Finding the share of N replaced by P at which NaNO2 (Imm2) reaches a given lattice parameter c

Using VASP and PBEsol, we sought the share of N replaced by P at which the lattice parameter c of NaNO2 (Imm2) comes to 6.15 Å, with a tolerance of 0.03 Å. We can run at 0, 33.3, 66.7 and 100 % and at no other setting.

First result: 6.00 Å, at 66.7 %. Since the value is too low and one run leaves the direction open, we test 100 % and get 6.14 Å. This lies close enough to the target of 6.15 Å, and the search is complete after two runs.